Which of the crystals that contain arsenic has the desired minimum optical phonon frequency?

Our goal is a minimum optical phonon frequency of 60 cm⁻¹, within 1 cm⁻¹, and the candidates are 9 crystals that contain arsenic. Each is calculated separately with PET-OMAD-S+D3(BJ) using UPET. Each candidate's volume per atom is available from earlier calculations, and the table that follows sets these values side by side.

| candidate | structure | volume per atom (Å³) |
|---|---|---|
| GaInAs2 | P-4m2 | 24.622 |
| Al3InSb2As2 | C2 | 26.180 |
| Ga2AsP | R3m | 20.735 |
| Ga5As3P2 | Imm2 | 20.956 |
| AlGa2As2P | P3m1 | 21.268 |
| In6SbAsP4 | Cm | 26.376 |
| GaIn4Sb2As3 | Cm | 28.377 |
| In3AsP2 | Imm2 | 25.539 |
| ZrRhAs | half-Heusler | 17.813 |

Earlier results for crystals that contain arsenic show that those with a larger volume per atom mostly have a lower minimum optical phonon frequency. This trend guides the choice of which candidate to try next. Taking GaInAs2 first, we obtain 47 cm⁻¹. Since the value lies below the target, we turn to a crystal with a smaller volume per atom, namely AlGa2As2P with 21.268 Å³, and obtain 52 cm⁻¹. Being below the target, the result points toward a smaller volume per atom, so we calculate Ga2AsP (20.735 Å³) and find 59 cm⁻¹. This is within the tolerance around the target of 60 cm⁻¹, so the crystal sought has been found.